The aim was to find the strain along [001] under uniaxial stress at which the transverse strain of PtMo (Pmma) reached -0.227 %, within 0.020 %. This was done with r2SCAN calculations in the unnamed code. Runs were possible at -1, -0.5, +0.5 and +1 % and at no intermediate or further settings.

A first run was made at -1 % and gave 0.251 %.

The result up to this point had been too high. As a crystal that is stretched in one direction usually shrinks across it, +0.5 % lay on the side that should correct this, and it gave -0.119 %.

A linear estimate from the last two runs put the target at about +0.94 %, so the next run was made at the nearest available setting, +1 %. It gave -0.239 %.

This was within the tolerance, and the search ended there.